### Exercise: screening crystals that contain potassium for a chosen formation energy

I look among 9 crystals that contain potassium for one with a formation energy of -1.89 eV/atom, within 0.05 eV/atom. Each candidate is calculated separately with SevenNet-0 in SevenNet. From earlier calculations I already know the volume per atom of every candidate:

```
candidate	structure	volume per atom (Å³)
KSrTiBiO6	F-43m	13.70
KSrGeO3F	P-6m2	20.02
K2NbSbO6	P4/mmm	13.27
K3LaI6	Fm-3m	54.49
KPbAs	P4_2/mmc	35.29
KMnS2	C2/c	24.99
KTiSn2O6	Amm2	19.82
KGeI2Br	P4/mmm	38.73
KSrLaTeO6	F-43m	15.50
```

To pick candidates, I rely on what earlier results show for crystals that contain potassium: those with a larger volume per atom mostly have a higher formation energy. Starting with KPbAs, I find 0.02 eV/atom. Too high. The next candidate should have a smaller volume per atom, so I pick K2NbSbO6 (13.27 Å³), which gives -2.02 eV/atom. A straight line through the last two results puts the target at a volume per atom of about 14.67 Å³. Of the candidates left, KSrLaTeO6 comes nearest (15.50 Å³), and it gives -1.98 eV/atom. I need a higher value, so I go to a crystal with a larger volume per atom. For KTiSn2O6, with 19.82 Å³, I get -1.91 eV/atom. It matches the target of -1.89 eV/atom within the tolerance, so this is the crystal I was looking for.